To find which of 11 films that contain oxygen reaches an ionisation energy of 7.476 eV within 0.100 eV, candidates are calculated in turn with PBEsol+D3(BJ) in SIESTA.

The band gap of each candidate is already known from earlier calculations and is listed in the table below.

```
candidate         crystal structure                    film  band gap (eV)
MgZnO2(11-20)                  P3m1                   9.8 Å            2.2
KClO3(010)                   P2_1/m                  11.2 Å            4.6
MgO(110)                  rock salt                  10.5 Å            2.1
Mg4ZnO5(001)                   Immm                   7.4 Å            1.5
CaSO4(110)                    F-43m                   6.0 Å            5.4
ZnO(001)                  rock salt                  10.7 Å            1.1
LuOF(0001)                     R-3m                  18.6 Å            4.7
ZnCdO2(100)                  Pmn2_1                  10.2 Å            0.8
La3Ga3Se2O7(100)                  –  8 Å, Se at the surface            0.9
La3Ga3S2O7(100)                   –   8 Å, S at the surface            1.6
LaGaO3(100)                       –   8 Å, O at the surface            2.5
```

Earlier results for films that contain oxygen show that those with a larger band gap mostly have a higher ionisation energy. This trend guides the choice of the next candidate. We begin with LaGaO3(100), for which the calculation gives 6.145 eV. The value is below the target. The next candidate therefore has a larger band gap: LuOF(0001), at 4.7 eV, gives 6.490 eV. The result lies below the target, so the next choice is CaSO4(110), with a larger band gap of 5.4 eV. This gives 7.470 eV. Its result matches the target of 7.476 eV within the tolerance, so the search stops after three runs with this crystal.